Our task is to find, among 12 crystals that contain silicon, a crystal whose band gap is 6.0 eV, within 0.2 eV. We use SCAN in VASP and calculate one candidate after another. A different method, PBEsol, was used earlier to relax the crystal structures. Before we start, the table shows the known mean atomic mass of every candidate.

<table>
<tr><th>candidate</th><th>mean atomic mass (u)</th></tr>
<tr><td>HfSiGe2 (P-4m2)</td><td>87.96</td></tr>
<tr><td>Mg2SiSnAs4 (I-4)</td><td>61.89</td></tr>
<tr><td>Ta3V7Si6 (P-62m)</td><td>66.75</td></tr>
<tr><td>Mg2SiSnN4 (Ama2)</td><td>31.43</td></tr>
<tr><td>TiV2Si6 (C222)</td><td>35.36</td></tr>
<tr><td>SiO2 (P6_222)</td><td>20.03</td></tr>
<tr><td>ScNbSi2Te8 (Cm)</td><td>101.24</td></tr>
<tr><td>Zr2SiGeO8 (Pm)</td><td>34.26</td></tr>
<tr><td>TiSiO4 (P2)</td><td>23.32</td></tr>
<tr><td>TiSiC2 (R3m)</td><td>24.99</td></tr>
<tr><td>WMoSiC (P31m)</td><td>79.97</td></tr>
<tr><td>SiGeSn2O8 (Imm2)</td><td>38.84</td></tr>
</table>

Earlier results for crystals that contain silicon show that those with a higher mean atomic mass mostly have a smaller band gap. We use this to guide our choice. For Ta3V7Si6, the first one we try, the band gap is 0.0 eV. Too low. So we look for a lower mean atomic mass and choose SiO2, at 20.03 u. Its result is 6.1 eV. We have found our crystal, so the search is finished.